Tuning the mean nearest-neighbour distance of VN (WC type) by thickness of a film with (11-20) faces

At which thickness of a film with (11-20) faces does the mean nearest-neighbour distance of VN (WC type) come to 1.934 Å, within 0.002 Å? Calculations with PBEsol in Quantum ESPRESSO are used to answer this. Only the following settings can be computed: 4.1, 5.4, 6.8 and 8.1 Å.

At 8.1 Å, the first calculation gives 1.976 Å. The first run used the setting at one end of the range. Its value was too high. Only settings on one side are left, so 6.8 Å is next. It gives 1.966 Å. The change was in the right direction but too small. A run further on, at 5.4 Å, gives 1.942 Å. Moving further in the same direction to 4.1 Å gives 1.935 Å. This is within the tolerance, and the search ends here.